At what pressure does FeW (Cmmm) reach a lattice parameter a of 3.074 Å, to within 0.002 Å? Calculations with r2SCAN in VASP 6.6.1 answer this. Any answer must be taken from the settings that can actually be run, which are 0, 5, 10 and 15 GPa.

The search begins with a run at 0 GPa, giving 3.112 Å.
So far the result is too high, and we know that pressure usually shortens the lattice parameters. That points to 5 GPa as the next setting. It gives 3.099 Å.
From a straight line through the last two runs, the target should lie near 14.6 GPa. A run at 15 GPa, the nearest setting on offer, gives 3.074 Å.
The result lies within the tolerance, which ends the search after three runs.